Finding the strain along [110] under uniaxial stress at which HfO2 (P4_2/nmc) reaches a given density

Consider HfO2 (P4_2/nmc). Calculations with PBEsol in VASP are used to find the strain along [110] under uniaxial stress at which its density equals 10.85 g/cm³, to within 0.01 g/cm³. We are restricted to the settings -1.6, -0.8, 0, +0.8 and +1.6 %, and no other runs can be performed.

The first run, at 0 %, gives 10.80 g/cm³.

At this stage the value is too low. It is known that stretching a crystal usually lowers its density, and so the setting -1.6 % should bring the value closer to the target. The run gives 10.90 g/cm³.

From a linear estimate through the last two runs, the target should lie near -0.80 %. The closest setting on offer is -0.8 %, which gives 10.85 g/cm³.

This falls within the tolerance, and with it the search ends after three runs in all.